The question addressed is which of 13 crystals that contain oxygen reaches a transverse speed of sound of 2.829 km/s, within 0.090 km/s. The transverse speed of sound is obtained candidate by candidate from SevenNet-l3i5+D3(BJ) calculations in SevenNet 0.13.0.

The table below lists the volume per atom of the candidates, taken from earlier calculations.

<table>
<tr><th>candidate</th><th>volume per atom (Å³)</th></tr>
<tr><td>CsNaI2O8 (R-3m)</td><td>18.571</td></tr>
<tr><td>HfZnO3 (C2/m)</td><td>12.457</td></tr>
<tr><td>Gd3YSc4O12 (Pm)</td><td>12.464</td></tr>
<tr><td>La3YO6 (Pm)</td><td>15.588</td></tr>
<tr><td>Ti2N2O (Cmc2_1)</td><td>16.278</td></tr>
<tr><td>Na2InH4IO4 (P4/nmm)</td><td>14.214</td></tr>
<tr><td>CdSnO3 (R32)</td><td>13.267</td></tr>
<tr><td>SiO2 (rutile)</td><td>7.903</td></tr>
<tr><td>Mg2CdO3 (P2_1/m)</td><td>10.673</td></tr>
<tr><td>Sr2HfTiO6 (P4mm)</td><td>13.110</td></tr>
<tr><td>SrHf2PbO6 (Fm-3m)</td><td>14.064</td></tr>
<tr><td>LuScAl2O6 (P-3m1)</td><td>10.798</td></tr>
<tr><td>Zn2AlAgS2O2 (Fmm2)</td><td>15.867</td></tr>
</table>

For crystals that contain oxygen, earlier results indicate that the transverse speed of sound is mostly lower where the volume per atom is larger. This trend is used to choose the next candidate.

The first candidate is Na2InH4IO4, with a calculated transverse speed of sound of 1.907 km/s.

Since the result is too low, the search moves to a smaller volume per atom. The candidate HfZnO3, whose volume per atom is 12.457 Å³, gives 2.424 km/s.

A straight line through the last two results puts the target at a volume per atom of about 11.081 Å³. Of the remaining candidates, LuScAl2O6 comes closest, at 10.798 Å³, and gives 4.067 km/s.

On the basis of the results so far and the rule that guided the search, the wanted crystal should have a volume per atom between 10.798 Å³ and 12.457 Å³. None of the remaining untried candidates lies in that range, so the search ends here without a match. The closest result was that of HfZnO3, with 2.424 km/s.